Calculations with PBEsol in VASP are used to find at which strain along [100] under uniaxial stress the mean nearest-neighbour distance of AlInAsP (Pmm2) equals 2.4468 Å, within 0.0009 Å. Calculations are available only at -2, -1, 0, +1 and +2 %.

The calculation at 0 %, the first in the series, gives 2.4513 Å. So far the value is too high. It is known that stretching a crystal usually moves its atoms apart, and this points to −2 % as the next setting. The calculation there gives 2.4425 Å. By a linear estimate from the last two runs, the target lies at about −1.0 %. The closest setting that can be used is −1 %, and it gives 2.4468 Å. The target is reached within the tolerance, and the search finishes here.

All the runs described above are collected in the following table, in the order they were carried out.

| strain (%) | mean nearest-neighbour distance (Å) |
|---|---|
| 0 | 2.4513 |
| −2 | 2.4425 |
| −1 | 2.4468 |